# A screen of crystals of three elements by effective hole mass

In this part we want to find which of 11 crystals of three elements has an effective hole mass of 0.759 mₑ, within 0.060 mₑ. The effective hole mass is calculated for one candidate at a time with r2SCAN in VASP. The structures we used were relaxed beforehand with a different method, PBEsol.

For each candidate, the band gap is known from previous calculations:

```
candidate         structure  band gap (eV)
CdFe2O4            I4_1/amd           0.84
La4Y2O9                C2/m           4.24
MgZnSe2              Pmc2_1           2.54
PbTeO3               P2_1/m           2.56
SrPbO2               P4/mmm           0.47
Zn2HgTe3              I-4m2           0.93
BPSe4                   I-4           1.25
NbAlO4               P2_1/c           2.02
YAlO3      cubic perovskite           3.43
Al3As2P                  Cc           1.81
Au3AsS3                 R3c           1.52
```

Among crystals of three elements, earlier results show that a larger effective hole mass is mostly found where the band gap is larger. This guided our choice.

We started with BPSe4, which gives 0.406 mₑ. Since this is too low, the next candidate should have a larger band gap. We chose NbAlO4 (2.02 eV) and got 1.607 mₑ. The linear estimate from the last two results is a band gap of about 1.48 eV. We chose Au3AsS3, the nearest of those left at 1.52 eV, and got 0.800 mₑ. That is close enough, so this is the one.